The question here is at which strain along [1-100] under uniaxial stress the mean nearest-neighbour distance of HfAlNi (P-62m) reaches 2.5409 Å, within 0.0005 Å. We answer it with r2SCAN calculations in VASP. The settings available for a run are -3.6, -2.4, -1.2 and 0 %, and nothing in between.

The first run, at 0 %, gives 2.5479 Å.

So far the value is too high, and stretching a crystal usually moves its atoms apart. That points to −2.4 % as the next setting, and it gives 2.5409 Å.

The result falls within the tolerance, which completes the search.